It was to be found which of 11 films with (100) faces reaches an electron affinity of 2.18 eV, within 0.09 eV. For this, the candidates were calculated one at a time with PBEsol, using Quantum ESPRESSO 7.5.

The table below gives the band gap for each candidate, as obtained in earlier calculations.

| candidate | crystal structure | film | band gap (eV) |
|---|---|---|---|
| Si3Ge(100) | Pmn2_1 | 7.8 Å, H-capped | 1.104 |
| RbGeCl3(100) | P2_1/m | 16.4 Å | 3.672 |
| ZrTiO4(100) | I-4m2 | 9.7 Å | 2.398 |
| La2Si3N4O3(100) | P-42_1m | 11.7 Å | 1.891 |
| InAlN2(100) | Pna2_1 | 8.6 Å | 1.057 |
| Hf4P4C(100) | I4/mmm | 9.1 Å | 0.172 |
| BaCdAsF(100) | P4/nmm | 10.9 Å | 0.834 |
| Al2Ga3Sb4As(100) | Imm2 | 8.6 Å | 0.477 |
| Sc2InN3(100) | C2/m | 13.6 Å | 0.732 |
| CdHg4Te5(100) | I-4m2 | 9.2 Å | 0.681 |
| Al2Ga3Sb4P(100) | Imm2 | 8.5 Å | 0.348 |

Earlier results for films with (100) faces show that those with a larger band gap mostly have a smaller electron affinity, and this was used to guide the choice of candidates.

First, ZrTiO4(100) was calculated, with a result of 4.03 eV. To bring the result down, RbGeCl3(100) was taken next, as its band gap of 3.672 eV is larger. It gave 2.16 eV. The tolerance is met, so this is the crystal that was being looked for.